At which biaxial strain in the (0001) plane does the density of AlAs (wurtzite) come to 3.888 g/cm³, within 0.020 g/cm³? The following runs with GFN1-xTB in tblite 0.8.0 settle this. In this workflow the setting can take the values -3, -1.5, 0, +1.5 and +3 % and nothing in between.

At +1.5 %, the first calculation gives 3.817 g/cm³. So far the result is too low, and stretching a crystal usually lowers its density. The search therefore moves to 0 %, on the side that corrects this, and obtains 3.901 g/cm³. Since this is close enough to 3.888 g/cm³, within the tolerance, no further runs are needed. The search took two runs in total. An interpolation between the runs puts the exact value of 3.888 g/cm³ at about +0.23 %.